# A search among crystals of space group I-4m2 for a given transverse speed of sound

We searched among 14 crystals of space group I-4m2 for one with a transverse speed of sound of 2.89 km/s, within 0.07 km/s, calculating the transverse speed of sound with PBE in Quantum ESPRESSO for one candidate at a time. The mean atomic mass of each candidate is already known and is listed in the following table.

```
candidate   mean atomic mass (u)
Al2GaSbAs2                    66
In3SbP2                       88
AlGa2Sb3                      89
Al3P2N                        26
AlGa2As2P                     58
ScTaO4                        48
In3As2P                       88
NaLiPtH4                      33
HfSi2SnO8                     40
LaScAs2O8                     38
AlGa2P3                       43
AlGa2As3                      65
AlIn2As2P                     73
Al3As2P                       44
```

For crystals of space group I-4m2, a higher mean atomic mass has mostly been found alongside a lower transverse speed of sound in earlier results, which informed the order in which candidates were examined.

The search started with AlIn2As2P, whose transverse speed of sound comes out as 2.63 km/s.

The value falls short of the target, and we therefore selected Al2GaSbAs2, whose mean atomic mass of 66 u is lower. Its calculation gives 2.89 km/s.

The crystal thus meets the target of 2.89 km/s within the tolerance and is the one the search was aimed at.